Strain along [001] under uniaxial stress and the transverse strain of NbMo5N6 (C2/m)

The strain along [001] under uniaxial stress required for NbMo5N6 (C2/m) to have a transverse strain of -0.33 %, within a tolerance of 0.07 %, is found through a series of PBEsol calculations in VASP. Runs can be carried out at -3, -1.5, +1.5 and +3 %, and at no other setting.

A first calculation at -3 % yields 0.73 %.

The value obtained so far is too high. Since a crystal that is stretched in one direction usually shrinks across it, the next run uses +1.5 %, which gives -0.33 %.

The setting +1.5 % satisfies the target, giving -0.33 %. In total, two runs were made.